Finding the share of Li replaced by K at which the mean nearest-neighbour distance of LiBr (rock salt) is 3.0821 Å, within 0.0300 Å, took several r2SCAN calculations in VASP, which I describe below. Bear in mind that the calculations can be set up at 0, 25, 50, 75 and 100 % and at no other settings.

The first setting was 75 %, with a result of 3.2130 Å. This was above the target, but with only one run I could not tell which direction to take, so I tried 50 % next and got 3.1015 Å. Since this lies within the tolerance, the search was complete after two runs.